**Which of the crystals of three elements meets a target band gap**

Target: a band gap of 6.406 eV, within 0.070 eV. Candidates: 10 crystals of three elements. Method: RPBE in Elk, one calculation per candidate. For the record, LDA was used to relax the crystal structures before these values were calculated. Already known for all candidates is the mean atomic mass, listed below.

| candidate | structure | mean atomic mass (u) |
|---|---|---|
| In4Sb3P | P-43m | 106.94 |
| GaSbN2 | P-4m2 | 54.87 |
| BaCa2Bi2 | P-3m1 | 127.09 |
| AgAuPd2 | Heusler | 129.42 |
| Al2GaP3 | P3m1 | 36.10 |
| MnFeCo | P3m1 | 56.57 |
| Al3Sb2As | I-4m2 | 66.56 |
| SiSn3C4 | P-43m | 54.03 |
| CaClF | half-Heusler | 31.51 |
| MnFePt | P3m1 | 101.95 |

The choice is guided by a trend seen earlier for crystals of three elements: those with a higher mean atomic mass tend to have a smaller band gap.

Candidate one is BaCa2Bi2, and it gives 1.121 eV. Too low, so the next pick has a lower mean atomic mass. That is Al2GaP3, at 36.10 u, and it comes out at 1.599 eV. Below target. Next is CaClF, chosen for its lower mean atomic mass (31.51 u), and it gives 6.426 eV. This is the crystal we were looking for, found after three runs.